Among 13 crystals that contain hafnium, I looked for one with a shear modulus of 87 GPa, within 3 GPa. I calculated the shear modulus with MACE-MPA-0 in MACE 0.3.16, one candidate at a time. From earlier calculations I already have the volume per atom of every candidate. They are listed here:

| candidate | structure | volume per atom (Å³) |
|---|---|---|
| Zr2HfMoS8 | C2/m | 22.3 |
| ZrHfCo4Si4 | Cmmm | 13.5 |
| HfTiSi2Ge2 | C2 | 16.0 |
| HfSiO4 | Cmmm | 10.2 |
| HfSi3PbO9 | P-6c2 | 14.2 |
| Hf5InN6 | C2/m | 11.9 |
| Hf3AlC2 | P6_3/mmc | 15.3 |
| RbLaHf2O6 | P4/mmm | 14.2 |
| Hf3TiN2 | Amm2 | 14.8 |
| Hf3TiGe4 | Cmmm | 19.1 |
| ZrHfNO | R3m | 12.3 |
| HfZnO3 | R-3c | 12.1 |
| HfTiC | Cmmm | 14.6 |

The choice of candidates follows earlier results for crystals that contain hafnium: there, those whose volume per atom is larger mostly have a shear modulus that is lower.

1. For the first candidate, ZrHfNO, I obtained 70 GPa.
2. To bring the value up, I turned to a crystal with a smaller volume per atom. That was HfSiO4, at 10.2 Å³, which gave 130 GPa.
3. A linear estimate from the last two results points to a volume per atom of about 11.7 Å³. Among those left, Hf5InN6 with 11.9 Å³ comes closest, and its result was 98 GPa.
4. Following a straight line through the last two results leads to a volume per atom of about 12.5 Å³. I ran HfZnO3, the nearest remaining candidate at 12.1 Å³, and obtained 87 GPa.

That matches the target of 87 GPa within the tolerance, which makes this crystal the one sought. The search took four runs.